We searched 9 crystals that contain gallium for one with a volume per atom of 18.1 Å³, to within 0.5 Å³. Candidates were calculated one after the other with revPBE+D3(BJ) in CP2K. Before the search, the mean atomic mass of each candidate was already available. It is listed below.

| candidate | structure | mean atomic mass (u) |
|---|---|---|
| LiGaTe2 | R3m | 82.97 |
| GaCuSe2 | I-42d | 72.80 |
| GaTe | P6_3/mmc | 98.66 |
| GaIn2Sb2P | Cm | 95.64 |
| Al3GaP4 | P-43m | 34.32 |
| GaCuTe2 | I-42d | 97.12 |
| GaIn2Sb2As | Cm | 102.97 |
| LiGaSe2 | Ima2 | 58.65 |
| AlGaO3 | R3c | 28.94 |

Among crystals that contain gallium, a higher mean atomic mass mostly goes with a larger volume per atom, according to earlier results. This guides which candidate to try next.

The first candidate is GaTe, whose volume per atom comes out as 29.7 Å³.

This is above the target, so we turned to LiGaSe2, whose mean atomic mass of 58.65 u is lower. Its result is 22.1 Å³.

From the last two results, a straight line suggests a mean atomic mass of about 37.59 u. The nearest candidate still available is Al3GaP4, with 34.32 u, and its result is 19.8 Å³.

The value lies above the target. A crystal with a lower mean atomic mass is therefore next: AlGaO3, whose mean atomic mass is 28.94 u. It gives 9.2 Å³.

The search did not yield a suitable crystal for the target of 18.1 Å³. Based on the values obtained and the rule used to choose candidates, such a crystal should have a mean atomic mass between 28.94 u and 34.32 u. There is no untried candidate in this range. The nearest value was that of Al3GaP4, 19.8 Å³.